The goal is a volume per atom of 14.30 Å³ for TiSnPb2O6 (P4mm), give or take 0.05 Å³. The question is what biaxial strain in the (001) plane gets there. We use PBE calculations in VASP to find out. Runs were possible at a fixed set of settings only. These were -4.5, -3, -1.5 and 0 %.

A first calculation at −3 % gives 14.76 Å³.
That is too high. One run does not show which way to go, so we try 0 %. It gives 13.84 Å³.
Draw a straight line through the last two points. It reaches the target near −1.5 %. At −1.5 %, the nearest option, the result is 14.27 Å³.
That is within the tolerance, and the search ends.